We search 11 crystals that contain gallium for one whose mean nearest-neighbour distance equals 1.872 Å within 0.020 Å. Each candidate in turn gets a calculation with PET-OMAD-S in UPET 0.3.1.

The known mean atomic mass of all candidates appears in the following table.

| candidate | mean atomic mass (u) |
|---|---|
| AlGa2In2N5 (C222_1) | 46.61 |
| Al3Ga2BN6 (P31m) | 26.27 |
| AlGa3P4 (I-42m) | 45.01 |
| Ga3In3Sb2AsP3 (Cm) | 80.42 |
| AlGa3Cu4O8 (P-3m1) | 38.65 |
| Ga3InP4 (R3m) | 55.99 |
| GaInAg2S4 (I-4) | 66.07 |
| Al2Ga3As5 (Cm) | 63.77 |
| Ga3In3WO12 (R3) | 48.92 |
| Sr6GaAs5 (P6_3/mcm) | 80.84 |
| Al2Ga3InP6 (Cm) | 46.98 |

Among crystals that contain gallium, a higher mean atomic mass mostly goes with a larger mean nearest-neighbour distance, as earlier results show. The search uses this to choose its candidates.

The search starts with Sr6GaAs5, whose mean nearest-neighbour distance comes out as 2.828 Å. The result lies above the target. We therefore turn to Al3Ga2BN6, whose mean atomic mass of 26.27 u is lower, and obtain 1.771 Å. This is too low, so the next candidate has a higher mean atomic mass: AlGa3Cu4O8, with 38.65 u. It gives 1.876 Å. That matches the target of 1.872 Å, and the search stops after three runs.